**Finding the biaxial strain in the (0001) plane that gives WMoS4 (R3m) a chosen mean nearest-neighbour distance**

The target is a mean nearest-neighbour distance of 2.410 Å for WMoS4 (R3m), within 0.001 Å. The setting to vary is the biaxial strain in the (0001) plane. Each run uses PBE+D3(BJ) in VASP 6.6.1. Only the following settings can be computed: 0, +1, +2 and +3 %.

At 0 %, the first run yields 2.403 Å. The value so far is too low. We know that stretching a crystal usually moves its atoms apart. The next setting is therefore +2 %. It gives 2.417 Å. From the last two runs, a straight line gives about +1.0 %. We take +1 %, the nearest setting. It returns 2.410 Å. The target of 2.410 Å is met within the tolerance. The search stops here.